## Looking through crystals that contain lead for a set value of minimum direct gap

This search goes through 12 crystals that contain lead one at a time, calculating the minimum direct gap with revPBE in SIESTA, until one reaches 2.5 eV within 0.1 eV. The geometries used here come from an earlier relaxation with PBE.

The mean atomic mass is available for all the candidates, as follows.

| candidate | structure | mean atomic mass (u) |
|---|---|---|
| CaAl4PbS8 | P422 | 44 |
| CaTiSnPbO6 | I-4 | 51 |
| HgPbSeS | R3m | 130 |
| HfAl2PbO6 | Imm2 | 54 |
| SrSn2PbO6 | I-42m | 63 |
| CaAl4PbTe8 | P422 | 98 |
| CdPbS2 | R3m | 96 |
| HfSnPb2O6 | P4/mmm | 81 |
| HfAl2PbO6 | R32 | 54 |
| Sr2HfPbO6 | P4/mmm | 66 |
| CaAl4PbSe8 | P422 | 70 |
| CdPbSeS | R3m | 108 |

As a guide: in earlier results for crystals that contain lead, a higher mean atomic mass usually came with a smaller minimum direct gap. We begin with HfAl2PbO6 (Imm2). Its minimum direct gap is calculated as 3.4 eV. Since that is too high, HfSnPb2O6 is run next for its higher mean atomic mass (81 u). It gives 2.4 eV. That is the one. Two runs in all.